At which pressure does the lattice parameter a of TiWN2 (R-3m) come to 2.9712 Å, within 0.0008 Å? Calculations with PBEsol in Quantum ESPRESSO answer this. The settings that can be run are 0, 1.5, 3 and 6 GPa, and nothing in between.

Starting at 0 GPa, the result is 2.9774 Å. So far the result is too high, and it is known that pressure usually shortens the lattice parameters. The search therefore continues with 3 GPa and obtains 2.9696 Å. Since the results at 0 GPa and 3 GPa lie on either side of the target, 1.5 GPa is tried next and gives 2.9736 Å. The search ends without a match. The settings 1.5 GPa and 3 GPa are next to each other among those available, and 2.9712 Å falls between their results, but neither result is within the tolerance. The nearest is 3 GPa at 2.9696 Å, and a linear interpolation puts the target at roughly 2.4 GPa.